# Search over strain along [010] under uniaxial stress for a chosen density of TiSi (Pnma)

For TiSi (Pnma), the strain along [010] under uniaxial stress is varied until the density reaches 4.177 g/cm³ within 0.004 g/cm³. Each run is a PBE calculation in VASP. No values are stored for settings other than -1.5, 0, +1.5 and +3 %.

The first run, at 0 %, gives 4.229 g/cm³.

The value so far is too high. Since stretching a crystal usually lowers its density, the next run uses +3 %, which gives 4.175 g/cm³.

Since this lies within the tolerance of the target, no further runs are needed.